The question here is at which thickness of a film with (11-20) faces the mean nearest-neighbour distance of NaCoO2 (R-3m) reaches 1.974 Å, within 0.001 Å. We answer it with PBEsol calculations in the unnamed code. The list of possible settings is short: 5.8, 7.2, 8.7 and 10.1 Å. Nothing outside that list can be run.

A first run at 5.8 Å gives 1.957 Å.

Since the first run sat at one end of the range and its value was already too low, there is only one direction left to go. So we move to 8.7 Å, which gives 1.974 Å. That falls within the tolerance, so we are done.